**Finding the right biaxial strain in the (111) plane for a chosen density in BaZrO3 (cubic perovskite)**

For BaZrO3 (cubic perovskite), the aim is a density of 5.940 g/cm³, within 0.010 g/cm³. The question is what biaxial strain in the (111) plane gets there, and PBE calculations in GPAW answer it. The search is confined to -1, 0, +1 and +2 %, as these are the only settings at which runs can be made.

To begin with, a calculation at 0 % yields 6.092 g/cm³. The result so far is too high, and physics points the way: stretching a crystal usually lowers its density. Moving accordingly to +2 % gives 5.934 g/cm³.

That is within the tolerance, so the search ends after two runs. For exactly 5.940 g/cm³, interpolation between the runs gives a setting of about +1.92 %.